The aim is to find the number of layers at which the ionisation energy of MoS2 (P6_3/mmc) reaches 5.49 eV, within 0.02 eV. This is determined from LDA calculations in GPAW. The crystal structures were relaxed with PBE+D3(BJ) before these calculations. The available settings are limited to 1, 2, 3 and 4 layers.

The initial run is at 1 layer. It gives 6.17 eV. The first run used the setting at one end of the range. Its value was too high. Only settings on one side are left, so 2 layers is next. It gives 5.65 eV. The previous step did not go far enough, so 3 layers is tried next, with the result 5.54 eV. Continuing in the same direction, the next run is at 4 layers and yields 5.48 eV. The result lies close enough to the target of 5.49 eV, so no further run is needed.